The aim is to find, among 14 films that contain lanthanum, a crystal whose surface energy is 0.724 J/m² to within 0.040 J/m². Each candidate is calculated in turn with PBE using VASP.

For each candidate, the mean nearest-neighbour distance is known from previous calculations and is shown below.

| candidate | crystal structure | film | mean nearest-neighbour distance (Å) |
|---|---|---|---|
| La3Sn(111) | Cu3Au type | 11.7 Å | 3.43 |
| LaSeBr(010) | Pnma | 4.5 Å | 2.96 |
| La2MgTiO6(010) | P2_1/c | 8.5 Å | 2.04 |
| La2LuYO6(11-20) | P3m1 | 5.7 Å | 2.19 |
| NaCaLaI6(11-20) | P312 | 15.9 Å | 3.11 |
| LaSbTe(100) | P4/nmm | 8.8 Å | 3.07 |
| LaAlGe(110) | I4_1md | 6.2 Å | 2.70 |
| LaZnSbO(100) | P4/nmm | 8.5 Å | 2.47 |
| LaB6(110) | Pm-3m | 8.8 Å | 1.87 |
| LaHg(110) | CsCl type | 13.8 Å | 3.32 |
| La2CuSi(110) | P4/mmm | 7.7 Å | 3.06 |
| LaSb(001) | rock salt | 6.5 Å | 3.21 |
| LaLuS3(100) | P2_1/m | 20.6 Å | 2.71 |
| LaZnNi(10-10) | P-62m | 18.9 Å | 2.73 |

Earlier results for films that contain lanthanum show that those with a larger mean nearest-neighbour distance mostly have a lower surface energy, which helps guide the choice of the next candidate.

1. First up is NaCaLaI6(11-20), with a result of 0.149 J/m².
2. Being too low, this calls for a candidate with a mean nearest-neighbour distance that is smaller. LaAlGe(110), at 2.70 Å, gives 0.929 J/m².
3. Following a linear estimate based on the last two results, a mean nearest-neighbour distance near 2.81 Å should hit the target. Among the candidates left, LaZnNi(10-10) (2.73 Å) is nearest and gives 1.127 J/m².
4. This is a step away from the target for LaZnNi(10-10), which the rule of thumb did not predict, so the mean nearest-neighbour distance is not the whole story. The search continues with the remaining candidates. As the result lies above the target, the search continues with La2CuSi(110), where the mean nearest-neighbour distance is larger at 3.06 Å, and obtains 0.726 J/m².

This is the crystal we were looking for, so the search stops here.